For In6TeSe3S2 (single layer), the share of In replaced by Al giving a mean nearest-neighbour distance of 2.536 Å (within 0.009 Å) is determined by a series of PBEsol runs in GPAW. No settings other than 0, 16.7, 66.7, 83.3 and 100 % were considered in the runs.

At 83.3 %, the first run yields 2.426 Å.

As the result is too low and its dependence on the setting is not yet known, 100 % is tried as a second point. It yields 2.416 Å.

Since the last step was in the wrong direction, the next run is made at 66.7 %, on the other side. This yields 2.431 Å.

The direction was correct, though the target was not yet reached. At 16.7 %, further along, 2.530 Å is obtained.

This is within the tolerance, and the search is ended.